### Adjusting the strain along [0001] under uniaxial stress to obtain a target volume per atom for EuPbTe2 (R-3m)

The question addressed here was at which strain along [0001] under uniaxial stress the volume per atom of EuPbTe2 (R-3m) would equal 35.517 Å³ to within 0.010 Å³. It was answered with PBE calculations in VASP. The grid of settings comprised -0.8, 0, +0.8 and +1.6 % only.

The first run, at 0 %, gave 35.626 Å³.
The value obtained so far was too high. Since stretching a crystal usually gives it more volume, the next run used -0.8 %, which gave 35.521 Å³.
The result met the target of 35.517 Å³ within the tolerance, so no further runs were made.